### Setting the maximum zone-centre phonon frequency without LO shift of Cu2O (Pn-3m): a search over biaxial strain in the (001) plane

Calculations with CHGNet 0.3.0 in the chgnet package determine the biaxial strain in the (001) plane at which Cu2O (Pn-3m) has a maximum zone-centre phonon frequency without LO shift of 536.0 cm⁻¹, to within 0.9 cm⁻¹. The available settings are limited to 0, +0.8, +1.6 and +2.4 %.

Run 1 at 0 % yields 517.8 cm⁻¹.

The first run used the setting at one end of the range, and its value came out too low. That leaves only the settings on one side, so +1.6 % is tried next. It gives 533.1 cm⁻¹.

Right direction, too short a step. The next run, at +2.4 %, gives 536.4 cm⁻¹.

The target was 536.0 cm⁻¹. This result is within tolerance, and the search stops here.